Using PBE in VASP 6.6.1, we will search for the biaxial strain in the (0001) plane at which the minimum direct gap of AlGaO3 (R3c) comes to 3.83 eV, allowing a deviation of 0.02 eV. For this question, the allowed settings are -3, -2, -1 and 0 %. A run at any other setting is not possible.

The first calculation, at 0 %, gives 3.71 eV. Because we started at an extreme setting and the result was too low, there is only one direction left to go. Next comes -2 %, which gives 3.94 eV. From the last two runs, a linear estimate puts the target at roughly -1.0 %. We take -1 %, the nearest available setting, and obtain 3.83 eV. Here the result matches the target of 3.83 eV within the tolerance, and the search ends.